### Screening crystals that contain cobalt for a target Debye temperature

Which of 11 crystals that contain cobalt has a Debye temperature of 567.4 K, within 5.0 K? I calculate the Debye temperature candidate by candidate with PBE in VASP.

For each candidate the volume per atom is available from earlier calculations and is listed here.

```
candidate            volume per atom (Å³)
ZnCo3C (Pm-3m)                     10.405
CoRu2W (P4/mmm)                    13.486
CoSi2 (fluorite)                   12.808
Al4Co3Rh (Im-3m)                   12.147
Al3CoRh2 (P-3m1)                   12.941
Co2Rh (CdI2 type)                  12.250
FeCoNi2 (Pmm2)                     11.105
FeCo (CsCl type)                   11.481
TaCoRhRu (Pmmm)                    13.910
Co2P (antifluorite)                11.409
LiScCoH5 (P4/nmm)                   8.354
```

I guide the choice by a trend seen in earlier results for crystals that contain cobalt: those with a larger volume per atom mostly have a lower Debye temperature.

The first candidate is Al3CoRh2, which gives 521.5 K. With the result below the target, I go to a smaller volume per atom and calculate FeCo (11.481 Å³). It gives 488.9 K. With FeCo, the value moved away from the target. This shows that the volume per atom is not the only thing that counts. I continue. Since the result falls short of the target, I choose LiScCoH5, with a smaller volume per atom of 8.354 Å³. It yields 579.8 K. Since the result exceeds the target, I choose FeCoNi2, with a larger volume per atom of 11.105 Å³. It yields 454.0 K. The value is below the target. I move to ZnCo3C, whose volume per atom is smaller (10.405 Å³), and obtain 568.8 K. This is the crystal sought. The search is complete.